The question was which of 10 crystals of space group C2 that contain oxygen has a mean nearest-neighbour distance of 1.4215 Å, to within 0.0200 Å. I calculated the mean nearest-neighbour distance for one candidate at a time with SevenNet-l3i5+D3(BJ) in SevenNet. The mean atomic mass of each candidate, which was already available, is shown in the table that follows.

| candidate | mean atomic mass (u) |
|---|---|
| Ti2GeO6 | 29 |
| Li2TaNbO6 | 38 |
| TiC3O8 | 18 |
| Ge2SnO6 | 40 |
| Si2GeO6 | 25 |
| Si3CO8 | 19 |
| SiGeO4 | 27 |
| TiGe2O6 | 32 |
| HfSi3O8 | 33 |
| LuYTa2O8 | 63 |

Past results for crystals of space group C2 that contain oxygen show the mean atomic mass and mean nearest-neighbour distance rising together for the most part, with a higher mean atomic mass generally meaning a larger mean nearest-neighbour distance. That shaped the order of the search.

1. The first candidate was SiGeO4, with a mean nearest-neighbour distance of 1.6784 Å.
2. Too high, so I moved to a crystal with a lower mean atomic mass, namely TiC3O8 (18 u), which gave 1.4222 Å.

So this is the crystal in question, and the search ended after two runs.